The target was a Young's modulus of 107.2 GPa, within 10.0 GPa, among 15 crystals of space group Imm2. Each candidate was calculated separately with PBEsol in VASP. Earlier calculations had already given the volume per atom of every candidate. These values were as follows.

| candidate | volume per atom (Å³) |
|---|---|
| Zn3TeSeS | 23.06 |
| GaIn4P5 | 24.25 |
| Zn2HgSe2S | 23.33 |
| BeCd2SeS2 | 21.73 |
| Cd4HgTe5 | 34.29 |
| Mg3Te2Se | 30.78 |
| AlGaInP3 | 21.87 |
| SiGe2SnO8 | 9.71 |
| Al2Ga2InAs5 | 23.82 |
| In2BSbAs2 | 24.27 |
| ZnCdHgSe3 | 26.41 |
| Al2InP2N | 18.18 |
| Cd2HgSeS2 | 26.14 |
| TaNbC2 | 11.34 |
| GaB2N3 | 7.41 |

Among crystals of space group Imm2, a larger volume per atom had mostly gone with a lower Young's modulus in earlier results, and the candidates were chosen accordingly.

Al2Ga2InAs5 was calculated first and gave 94.5 GPa.

The result fell short of the target, and Zn3TeSeS, whose volume per atom was 23.06 Å³, was chosen for its smaller volume per atom. It gave 73.8 GPa.

Zn3TeSeS did not follow the expected trend. Its result lay further from the target, showing that more than the volume per atom mattered, and the search continued from there. A result that low called for a smaller volume per atom. The next candidate, AlGaInP3, with a volume per atom of 21.87 Å³, gave 106.9 GPa.

With this result, the crystal that had been sought was found after three runs.